The task is to find, among 10 crystals of space group Cc that contain oxygen, one whose band gap is 4.0 eV to within 0.2 eV. Each candidate is calculated in turn with r2SCAN in VASP 6.6.1. The crystal structures were relaxed beforehand with a different method, PBE.

Here are the candidates together with their known mean atomic mass.

| candidate | mean atomic mass (u) |
|---|---|
| GeO2 | 34.9 |
| SnSiO4 | 35.1 |
| InP3O9 | 27.1 |
| ReMoO5 | 51.7 |
| SnO2 | 50.2 |
| SiGeO4 | 27.5 |
| NbBiO5 | 54.6 |
| HfSiN2O | 50.1 |
| NbAsO5 | 35.4 |
| NbSbO5 | 42.1 |

We can use what is known about crystals of space group Cc that contain oxygen. In earlier results, those with a higher mean atomic mass mostly had a smaller band gap, and we choose the next candidate accordingly. For NbSbO5, our first candidate, the calculation gives 2.5 eV. The result is below the target, so the next candidate should have a lower mean atomic mass. We take SnSiO4, whose mean atomic mass is 35.1 u, and get 3.4 eV. A straight line through the last two results puts the target at a mean atomic mass of about 30.4 u. Of the candidates left, SiGeO4 comes nearest, with 27.5 u, and it gives 4.8 eV. A linear estimate from the last two results points to a mean atomic mass near 31.8 u. The closest remaining candidate is GeO2 (34.9 u), which gives 4.0 eV. This result agrees with 4.0 eV within the tolerance, and the search ends with this crystal after four runs.